This section searches 9 crystals with the rock-salt structure for a minimum direct gap of 7.1 eV within 0.1 eV, calculating one candidate after another with PBE0@PBE in GPAW 26.7.0. The geometries were taken from a prior relaxation with PBE.

Values of mean atomic mass, already known for all candidates, are as follows.

```json
[
  {"candidate": "AgBr", "mean atomic mass (u)": 93.89},
  {"candidate": "PbS", "mean atomic mass (u)": 119.63},
  {"candidate": "KCl", "mean atomic mass (u)": 37.27},
  {"candidate": "AgI", "mean atomic mass (u)": 117.39},
  {"candidate": "TlI", "mean atomic mass (u)": 165.64},
  {"candidate": "TlCl", "mean atomic mass (u)": 119.91},
  {"candidate": "MgTe", "mean atomic mass (u)": 75.95},
  {"candidate": "NaF", "mean atomic mass (u)": 20.99},
  {"candidate": "RbBr", "mean atomic mass (u)": 82.69}
]
```

For crystals with the rock-salt structure, earlier results indicate that the minimum direct gap is mostly smaller where the mean atomic mass is higher. The search uses this as a guide. Calculation begins with PbS, which gives 1.5 eV. Too low. Next: NaF, with a lower mean atomic mass (20.99 u). Result: 9.0 eV. A linear estimate gives about 45.98 u for the mean atomic mass required. Among the candidates not yet calculated, KCl is closest at 37.27 u. Its result is 7.1 eV. This is the crystal sought. The search is complete after three runs.